# Search among crystals that contain zirconium for a target effective hole mass

From 15 crystals that contain zirconium, a crystal with an effective hole mass of 1.80 mₑ, within 0.06 mₑ, is to be found. Candidates are calculated singly with r2SCAN in VASP. Prior to these calculations, the structures had been relaxed with PBE. From previous calculations, the band gap is available for each candidate. These values are given below.

```
candidate,structure,band gap (eV)
Sr2CaZr2O7,I4mm,3.651
Zr3PtS8,R-3m,0.673
ZrHfO4,R-3m,3.934
ZrHfSiGeO8,I-4m2,5.239
KZr2BiO6,Amm2,3.863
Zr2Si3C5,R3m,0.529
ZrHfPb2O6,P4mm,2.647
ZrSi5N8,R-3m,2.111
ZrPbSeO2,P4/mmm,1.368
ZrSi2GeO8,P2/m,1.967
ZrTi5N4O6,Cm,1.976
ZrTiSiSnO8,P-1,2.019
ZrHfPb2O6,R3m,3.502
ZrHfSiGeO8,I-4,4.607
Zr2HfO6,P-3m1,3.902
```

For crystals that contain zirconium, earlier calculations indicate that the effective hole mass is mostly larger where the band gap is larger. Candidates are selected with this in mind.

An effective hole mass of 0.90 mₑ is obtained for ZrTi5N4O6, the first candidate.

The result is too low. KZr2BiO6, whose band gap is larger at 3.863 eV, follows and gives 1.83 mₑ.

The search among the crystals ends here, since this one fulfils the condition.